The question is which biaxial strain in the (001) plane gives Co3O4 (Fd-3m) a density of 6.090 g/cm³, to within 0.010 g/cm³. I answered it with PET-OMat-S calculations in UPET. Runs are only available at -4.5, -3, -1.5 and 0 %.

I started at 0 % and got 5.934 g/cm³. The value is too low, and since stretching a crystal usually lowers its density, the next run uses -1.5 %. It gives 6.008 g/cm³. The last two runs, joined by a straight line, put the target near -3.2 %. The closest available, -3 %, gives 6.089 g/cm³. Close enough to 6.090 g/cm³, so that ends the search after three runs.